A crystal with the target transverse speed of sound among crystals that contain oxygen

Which of 9 crystals that contain oxygen has a transverse speed of sound of 4.12 km/s, within 0.09 km/s? To answer this, I calculated the transverse speed of sound of one candidate after another with SevenNet-0 in SevenNet 0.13.0. I used the already known mean atomic masses of the candidates, collected in the following table.

```json
[
  {"candidate": "Zr2Hf2O (P4/mmm)", "mean atomic mass (u)": 111.1},
  {"candidate": "Nb3VO8 (Cmmm)", "mean atomic mass (u)": 38.1},
  {"candidate": "Mg2Sc3GaO8 (R-3m)", "mean atomic mass (u)": 27.2},
  {"candidate": "Sr2TaBiO6 (R-3)", "mean atomic mass (u)": 66.1},
  {"candidate": "CsRbCl2O6 (R3m)", "mean atomic mass (u)": 38.5},
  {"candidate": "LaScHf2O7 (Immm)", "mean atomic mass (u)": 59.3},
  {"candidate": "YTaO4 (P2_1)", "mean atomic mass (u)": 55.6},
  {"candidate": "Cd5S4O (I-4m2)", "mean atomic mass (u)": 70.6},
  {"candidate": "GdY3Al4O12 (Pm)", "mean atomic mass (u)": 36.2}
]
```

Earlier results for crystals that contain oxygen show that those with a higher mean atomic mass mostly have a lower transverse speed of sound. I used this to guide the choice of the next candidate.

The first candidate is Sr2TaBiO6, whose transverse speed of sound comes out as 2.51 km/s. Because this is too low, I picked Mg2Sc3GaO8 next, with a lower mean atomic mass (27.2 u). The calculation yields 4.14 km/s. That is within the tolerance of the target, and I stopped the search at this crystal.